Which of 10 crystals of space group P3m1 that contain sulfur has an effective hole mass of 0.38 mₑ within 0.04 mₑ is determined by PBE calculations in Quantum ESPRESSO 7.5, one candidate at a time. The calculations use structures relaxed with PBEsol.

Earlier calculations provide the minimum direct gaps below for the candidates.

```
candidate,minimum direct gap (eV)
RbLiS2,1.45
Cd2SeS,0.75
Cd4Pb2SeS5,1.20
ZnCdHgS3,0.55
Zn2Cd4SeS5,0.75
KLiS2,1.44
MgZnCd2S4,1.58
Al2CS,2.24
NaLiS2,1.21
Mg2Cd4SeS5,1.04
```

In crystals of space group P3m1 that contain sulfur, earlier results link a larger minimum direct gap mostly to a larger effective hole mass. This trend guides which candidate comes next.

First, Cd4Pb2SeS5 is calculated: 1.23 mₑ. This is too high, so a crystal with a smaller minimum direct gap is next: ZnCdHgS3, at 0.55 eV. It gives 0.21 mₑ. Since the value falls short of the target, Cd2SeS follows, with a larger minimum direct gap (0.75 eV) and a result of 0.29 mₑ. The last two results, joined by a straight line, point to a minimum direct gap of about 0.98 eV. The nearest candidate left is Mg2Cd4SeS5 (1.04 eV), which gives 0.40 mₑ. The result is within tolerance, and the search ends with this crystal after four runs.